**How the share of Pb replaced by Cd sets the mean nearest-neighbour distance of PbTe (rock salt)**

The question here is at which share of Pb replaced by Cd the mean nearest-neighbour distance of PbTe (rock salt) comes to 3.1505 Å, to within 0.0100 Å. Calculations with r2SCAN in the unnamed code are used to find it. Keep in mind that runs are possible at 0, 25, 50, 75 and 100 % and at no other settings.

Our starting point is 25 %. There the result is 3.2129 Å. The value is above the target. With only one run we cannot yet tell the direction, so we try 50 % next, which gives 3.1505 Å. The result is within the tolerance of the target value, so no further runs are needed. In total the search took two runs.